## ZnSnO3 (R-3): search over thickness of a film with (0001) faces for a target mean nearest-neighbour distance

I am searching for the thickness of a film with (0001) faces that brings the mean nearest-neighbour distance of ZnSnO3 (R-3) to 1.929 Å, within 0.004 Å. Each run is a PET-OMAD-S calculation in UPET 0.3.1. For this, I am restricted to runs at 4.7, 9.4, 14 and 18.7 Å.

At 9.4 Å the result is 1.975 Å. That is too high, and one run does not tell me which way to go, so I made a second run at 4.7 Å. It gives 1.928 Å. That matches 1.929 Å within tolerance. Done.